Among 14 crystals of space group P4/mmm, we look for one with a band gap of 3.32 eV within 0.10 eV. The band gap is calculated for one candidate at a time with TPSS in Quantum ESPRESSO 7.5. The crystal structures had been relaxed beforehand with a different method, PBEsol.

The table gives the known mean atomic mass for every candidate.

```
candidate  mean atomic mass (u)
Al2CoNi                   42.90
TiTaN2                    64.21
NaLaTi2O6                 35.36
Sr2TiMnO6                 37.40
Li2BrCl                   32.31
HfTiH4                    38.40
TaNbC2                    74.47
TaNbRu2                  119.00
Co2Ni9Pt                  70.10
BaSrTi2O6                 41.67
CuAgCl2                   60.58
NaAgCl2                   50.44
KAgBr2                    76.69
BaCaTi2O6                 36.91
```

For crystals of space group P4/mmm, earlier results link the mean atomic mass to the band gap. Those with a higher mean atomic mass mostly have a smaller band gap. The search makes use of this trend. For Li2BrCl, the first candidate, the band gap is 5.90 eV. The result is above the target. A higher mean atomic mass is chosen next: Co2Ni9Pt, with 70.10 u, which gives 0.00 eV. The last two results, joined by a straight line, point to a mean atomic mass of about 48.84 u. NaAgCl2 is nearest among those left (50.44 u) and gives 1.52 eV. The result is below the target. A lower mean atomic mass is chosen next: NaLaTi2O6, with 35.36 u, which gives 2.21 eV. The search ended without a match after four runs. Based on the results so far and the search rule, the sought crystal should have a mean atomic mass between 32.31 u and 35.36 u. None of the untried candidates falls in this range. The closest result was that of NaLaTi2O6, with 2.21 eV.